**Finding the pressure that gives SnSiO4 (Pmmm) a chosen volume per atom**

Here we search for the pressure that brings the volume per atom of SnSiO4 (Pmmm) to 9.75 Å³, to within 0.04 Å³. Each trial is a calculation with PBEsol in Quantum ESPRESSO. Only 0, 5, 10 and 20 GPa are available as settings for the runs, and any answer must be chosen from among them.

A first run at 0 GPa gives us 10.13 Å³.

Because the current value is too high, we need to push it the other way. Here a basic physical fact helps: pressure lowers the volume per atom. Following it, we choose 5 GPa and obtain 9.92 Å³.

Using a straight line through the last two points, we estimate that the target lies at about 9.0 GPa. The run at 10 GPa, the nearest available setting, yields 9.74 Å³.

That result is close enough to the target, 9.75 Å³, and the search ends after three runs.